The task is to find, among 10 crystals that contain carbon, a crystal whose longitudinal speed of sound is 8.3 km/s to within 0.1 km/s. Each candidate is calculated in turn with MACE-MPA-0, using MACE.

The following table shows the known mean atomic mass of all candidates.

| candidate | mean atomic mass (u) |
|---|---|
| Hf2CO (R-3m) | 96 |
| Ta2Nb3C5 (C2/m) | 70 |
| Ta2Al3C4 (P6_3/mmc) | 55 |
| Ta3Nb4VC2N6 (Cm) | 67 |
| Si3GeC2 (P2_1) | 30 |
| GePb3C2 (Imm2) | 120 |
| Si7GeSnC7 (P3m1) | 30 |
| TiTa3C4 (Pm-3m) | 80 |
| HfNbC2 (P-3m1) | 74 |
| Al2CS (P3m1) | 25 |

For crystals that contain carbon, earlier results suggest that a higher mean atomic mass mostly goes with a lower longitudinal speed of sound. This trend helps us decide which candidate to try next.

The calculation for Ta2Al3C4, our first candidate, yields 7.1 km/s.

Too low. A crystal with a lower mean atomic mass should bring us closer, so we try Si3GeC2 with 30 u, which gives 7.8 km/s.

Because the value is below the target, we look for a lower mean atomic mass and take Al2CS (25 u). Its result is 8.3 km/s.

The search among the crystals is complete, since this one meets the target of 8.3 km/s.